# Finding the share of Se replaced by S that gives Y4P2Se3 (P-43m) a chosen volume per atom

PBE calculations in Quantum ESPRESSO are used to find the share of Se replaced by S at which the volume per atom of Y4P2Se3 (P-43m) equals 30.267 Å³ to within 0.100 Å³. Runs are available at 0, 33.3, 66.7 and 100 % and at no other settings.

We begin at 0 % and obtain 32.225 Å³.
With the first run at a limit of the range and its value too high, the remaining choices all lie on one side. The run at 66.7 % yields 30.328 Å³.
That is within the tolerance, and the search stops here, after two runs in total.